Which of 12 crystals of space group P-3m1 reaches a density of 8.39 g/cm³, within 0.20 g/cm³? We answer by computing candidates in turn with PBEsol in Quantum ESPRESSO 7.5.

The mean atomic mass is already known for every candidate, as listed below.

| candidate | mean atomic mass (u) |
|---|---|
| Sc2TiN3 | 29.97 |
| HfTaC2 | 95.87 |
| CaMg2Sb2 | 66.44 |
| Cs2ScAuCl6 | 72.04 |
| CsVMo2O8 | 41.98 |
| AlAuTe2 | 119.79 |
| Rb2CuSbCl6 | 56.89 |
| BaPb2S3 | 107.98 |
| SiSn | 73.40 |
| Zr2HfS6 | 61.48 |
| SrMn2As2 | 69.47 |
| Ba2MgO3 | 57.83 |

Previous results on crystals of space group P-3m1 indicate that the density is mostly higher where the mean atomic mass is higher. The search relies on this trend.

Our first candidate, CaMg2Sb2, yields 3.98 g/cm³. The value lies below the target, so we move to a higher mean atomic mass. BaPb2S3 has 107.98 u and gives 6.46 g/cm³. Since the value is below the target, we try AlAuTe2, with a higher mean atomic mass of 119.79 u. This gives 8.34 g/cm³. With this result inside the tolerance, the search identifies this crystal and stops.